This search asks which pressure gives NaBr (rock salt) an effective hole mass of 0.928 mₑ, with a tolerance of 0.007 mₑ. The answer comes from a series of calculations with r2SCAN in VASP 6.6.1. Only 0, 1.5, 3 and 4.5 GPa are available as settings for the runs, and any answer must be chosen from among them.

At 0 GPa, the starting point of the search, the result is 1.040 mₑ.

Since the first run sat at the edge of the available settings and its value was too high, all remaining candidates lie on one side. Of these, 3 GPa comes next, and it gives 0.928 mₑ. This is close enough to 0.928 mₑ to count as a match, so no further runs are needed. In total we made two runs.